This section searches 12 crystals that contain cadmium for one with a volume per atom of 15.14 Å³ to within 0.90 Å³, calculating the volume per atom of each candidate in turn with SevenNet-0 in SevenNet.

The mean atomic mass of each candidate is already known:

| candidate | mean atomic mass (u) |
|---|---|
| Mg3Zn2CdSe3S3 (P31m) | 54.1 |
| ZnCdSe2 (R3m) | 83.9 |
| Ga2Cd3O6 (R3m) | 52.1 |
| Y2CdS4 (spinel) | 59.8 |
| Cs2CdPbBr3Cl3 (Pmmm) | 93.1 |
| VCdAgO4 (Pnma) | 47.9 |
| CdRh2Pb3 (Fmm2) | 156.6 |
| RbCdCO3F (P-6m2) | 39.6 |
| Cd4TeSeS2 (Pm) | 90.0 |
| MgZn3Cd2O6 (P31m) | 45.1 |
| Be3CdTe2S2 (Cmm2) | 57.3 |
| RbCdBr3 (P6_3mc) | 87.5 |

In earlier results for crystals that contain cadmium, mean atomic mass and volume per atom mostly rise together, with a higher mean atomic mass corresponding to a larger volume per atom. Candidates are chosen accordingly.

1. Run 1: RbCdBr3, volume per atom 35.50 Å³.
2. Above target, so the next choice is RbCdCO3F, with a lower mean atomic mass of 39.6 u. It yields 15.20 Å³.

This crystal satisfies the tolerance for the target value 15.14 Å³, which ends the search after two runs.